## Search for a given Young's modulus among crystals of space group Imm2 that contain nitrogen

Which of 10 crystals of space group Imm2 that contain nitrogen has a Young's modulus of 289.76 GPa, within a tolerance of 10.00 GPa? To answer this, the Young's modulus is computed for each candidate in turn with SevenNet-0 in SevenNet.

Earlier calculations provide the volume per atom of each candidate, as listed in the following table.

<table>
<tr><th>candidate</th><th>volume per atom (Å³)</th></tr>
<tr><td>GaIn2As2N</td><td>22.45</td></tr>
<tr><td>In3AsPN</td><td>23.54</td></tr>
<tr><td>YScInN3</td><td>13.16</td></tr>
<tr><td>VWN2</td><td>9.58</td></tr>
<tr><td>HfTaCrN3</td><td>10.64</td></tr>
<tr><td>TaVN2</td><td>10.16</td></tr>
<tr><td>W2MoN3</td><td>10.39</td></tr>
<tr><td>ZrHf3N4</td><td>11.84</td></tr>
<tr><td>Ti4TaCN4</td><td>9.94</td></tr>
<tr><td>Hf2Ti2NbC4N</td><td>11.30</td></tr>
</table>

In crystals of space group Imm2 that contain nitrogen, a larger volume per atom has usually been associated with a lower Young's modulus. This observation, limited to crystals of space group Imm2 that contain nitrogen, guides the order in which candidates are examined. The search begins with In3AsPN, for which the calculation gives 49.59 GPa. The value lies below the target. The next candidate is therefore ZrHf3N4, with a smaller volume per atom of 11.84 Å³, and its calculation yields 285.05 GPa. Accordingly, this is the crystal sought, and no further candidates need to be examined.